# Determination of the thickness of a film with (100) faces at which TaWSi4 (C2/m) attains a specified density of states near the Fermi level

A value of the thickness of a film with (100) faces is sought for which TaWSi4 (C2/m) has a density of states near the Fermi level of 0.757 states/eV per atom, within 0.020 states/eV per atom. The density of states near the Fermi level is calculated with PBEsol using GPAW. The available settings are restricted to 4, 8, 12 and 16 Å.

The search is begun at 8 Å, where 0.546 states/eV per atom is found. Too low a value is obtained, and with one run alone the direction cannot be judged. A second run at 12 Å gives 0.521 states/eV per atom. Since the last step increased the distance to the target, the search is turned to 4 Å, where 0.767 states/eV per atom is obtained. The target of 0.757 states/eV per atom is thus reached within the tolerance, and the search ends here.